The share of Ta replaced by Nb is sought at which Ta2O5 (Pmmn) has a formation energy of -2.904 eV/atom, within 0.007 eV/atom, using calculations with PBEsol in VASP. No settings other than 0, 25, 50, 75 and 100 % were accessible to the calculations.

The first run, at 50 %, gives -2.830 eV/atom. This is too high, and a single run does not show which way to go, so a second run is made at 75 %. It gives -2.794 eV/atom. The last step went the wrong way, so the next run is at 0 %, on the other side. It gives -2.903 eV/atom. This lies within the tolerance, and the search ends after three runs.

Each run described above appears in the table below, in the order carried out.

| share replaced (%) | formation energy (eV/atom) |
|---|---|
| 50 | -2.830 |
| 75 | -2.794 |
| 0 | -2.903 |